Candidates for a given volume per atom from crystals of three elements

This search covers 10 crystals of three elements. The target is a volume per atom of 29.14 Å³, within 0.70 Å³. PBE+D3(BJ) calculations in VASP 6.6.1 are run for one candidate at a time.

Each candidate's mean atomic mass is already known. The table below shows these values.

```
candidate,mean atomic mass (u)
AlPN2 (P-6m2),21.5
TiTeS (P-6m2),69.2
BiSb5Te9 (Cm),131.1
W2Se3S (P-6m2),106.1
HfTiF8 (P2),37.8
Mg4I5Br3 (Cm),81.0
ReTeSe (P-3m1),130.9
Pt3TeSe5 (Cm),123.1
HgCdSe2 (P-4m2),117.7
Hf3WS8 (Imm2),81.3
```

Earlier results for crystals of three elements show that those with a higher mean atomic mass mostly have a larger volume per atom. This trend guides the choice of candidates.

1. The search begins with Hf3WS8, which gives a volume per atom of 20.14 Å³.
2. Too low, so we move to a higher mean atomic mass. The candidate is BiSb5Te9, at 131.1 u. The calculation yields 31.82 Å³.
3. From a linear estimate through the last two points, the target lies at a mean atomic mass of about 119.7 u. HgCdSe2, at 117.7 u, comes closest and returns 29.13 Å³.

This matches the target of 29.14 Å³ within the tolerance. It is the crystal that was sought.